# Ionisation energy screening of films that contain silicon

We search 8 films that contain silicon for an ionisation energy of 8.1 eV within 0.1 eV, running WC in GPAW 26.7.0 on one candidate after another. We relax all structures with r2SCAN before these calculations.

For each candidate, the band gap is known from earlier calculations and appears in the following table.

```
candidate       crystal structure              film  band gap (eV)
Al2SiGeO7(010)                 Cm            11.8 Å            3.0
Si4GeSn(010)                 Imm2  12.0 Å, H-capped            0.4
TiSiO4(010)                Pmc2_1            15.3 Å            3.1
SiO2(0001)                 P3_221             9.1 Å            4.0
LiSi2N3(110)               Cmc2_1             9.2 Å            3.6
SiC(10-10)               wurtzite  10.7 Å, H-capped            2.6
SiGe(100)                    Ama2   9.8 Å, H-capped            1.0
BeSiAs2(110)                I-42d            11.3 Å            0.4
```

Earlier results for films that contain silicon show that a larger band gap mostly goes with a higher ionisation energy. This guides the choice of the next candidate.

First, SiGe(100) yields 4.4 eV. That is too low, so the next candidate has a larger band gap: SiO2(0001), at 4.0 eV. It gives 8.1 eV. This crystal satisfies the target of 8.1 eV within the tolerance, and the search closes after two runs.